To find which of 10 crystals that contain indium has a band gap of 1.03 eV within 0.04 eV, I calculated the band gap for one candidate at a time with r2SCAN+D3(BJ) in GPAW 26.7.0.

Previous calculations have already provided the formation energy of all candidates, as shown here:

```
candidate    structure  formation energy (eV/atom)
AlInTe2          P-6m2                      -0.430
Ga3InSe4            Cm                      -0.667
In2Te5          Cmc2_1                      -0.309
GaInTeSe        P6_3mc                      -0.481
In5BiTe9            Cm                      -0.359
CsRbLiInCl6      F-43m                      -2.007
AlIn7Se8            Cm                      -0.685
In4SeS3          P-6m2                      -0.739
InTe             P-6m2                      -0.452
Ga4In2Se3S3         Cm                      -0.728
```

Earlier results for crystals that contain indium show that those with a higher formation energy mostly have a smaller band gap. That is a useful guide when choosing the next candidate. The first candidate is In4SeS3, and its band gap comes out at 1.12 eV. That is too high, so the next candidate should have a higher formation energy: AlIn7Se8, with -0.685 eV/atom. It gives 1.03 eV. So this crystal is the one, found after two runs.